Which of these 11 crystals of two elements has a mean nearest-neighbour distance of 2.47 Å, within 0.02 Å? The mean nearest-neighbour distance is calculated with MACE-MPA-0 in MACE, one candidate at a time.

The mean atomic mass is already known for every candidate and is listed below.

```
candidate           mean atomic mass (u)
Co3Mo (Cu3Au type)                 68.19
TiNb (CsCl type)                   70.39
Ba2N (R-3m)                        96.22
HfBe5 (P6/mmm)                     37.26
Cu5W (R-3c)                        83.60
ZnPb (CsCl type)                  136.29
AlRu (NiAs type)                   64.03
BN (zinc blende)                   12.41
Y2O3 (Pccn)                        45.16
CoNi3 (P6_3/mmc)                   58.75
TaGa (P4/mmm)                     125.34
```

Earlier results for crystals of two elements show that those with a higher mean atomic mass mostly have a larger mean nearest-neighbour distance. This helps decide which candidate to try next. Starting with TiNb, we get 2.84 Å. Too high. We move to a lower mean atomic mass and try Y2O3 (45.16 u), which gives 2.23 Å. Going by a linear estimate through the last two results, the target needs a mean atomic mass of about 55.09 u. Next is CoNi3, closest at 58.75 u, which gives 2.48 Å. With 2.48 Å, CoNi3 reaches the target. It took three runs.